Calculations with MACE-MPA-0+D3(BJ) in MACE are run on one candidate at a time to find which of 12 crystals with the spinel structure that contain oxygen has a volume per atom of 12.001 Å³, within 0.100 Å³.

The following table lists the candidates together with their mean atomic masses, which were available beforehand.

```json
[
  {"candidate": "Mg2SiO4", "mean atomic mass (u)": 20.1},
  {"candidate": "Ga2CdO4", "mean atomic mass (u)": 45.1},
  {"candidate": "In2CdO4", "mean atomic mass (u)": 58.0},
  {"candidate": "Sc2CdO4", "mean atomic mass (u)": 38.0},
  {"candidate": "MnGa2O4", "mean atomic mass (u)": 36.9},
  {"candidate": "MgAl2O4", "mean atomic mass (u)": 20.3},
  {"candidate": "ZnAl2O4", "mean atomic mass (u)": 26.2},
  {"candidate": "CdAl2O4", "mean atomic mass (u)": 32.9},
  {"candidate": "ZnGa2O4", "mean atomic mass (u)": 38.4},
  {"candidate": "MgIn2O4", "mean atomic mass (u)": 45.4},
  {"candidate": "MgGa2O4", "mean atomic mass (u)": 32.5},
  {"candidate": "Sc2ZnO4", "mean atomic mass (u)": 31.3}
]
```

Among crystals with the spinel structure that contain oxygen, earlier results indicate that a higher mean atomic mass mostly goes with a larger volume per atom, so the search was steered by the mean atomic mass of each candidate.

The search starts with Sc2CdO4, whose volume per atom comes out at 13.016 Å³. That result is too high, so the next candidate is a crystal with a lower mean atomic mass: Sc2ZnO4, whose mean atomic mass is 31.3 u. It gives 12.010 Å³. This crystal is therefore the one the search was looking for, found after two runs.